The aim here is to find the pressure at which the volume per atom of Ga7InSe7S (P3m1) comes to 22.3 Å³, within 0.2 Å³. Each step is a PET-OMat-S+D3(BJ) calculation run in UPET 0.3.1. Since calculations could be done at 0, 1.5, 3, 4.5 and 6 GPa only, the question must be answered among these values.

The first run, at 0 GPa, gives 24.7 Å³. At present the result is too high. We know that pressure lowers the volume per atom, and this points towards 3 GPa. That setting gives 22.9 Å³. A linear estimate based on the last two results gives about 4.0 GPa. The closest setting available is 4.5 GPa, and there the result is 22.3 Å³. This is within the tolerance, so the search ends here.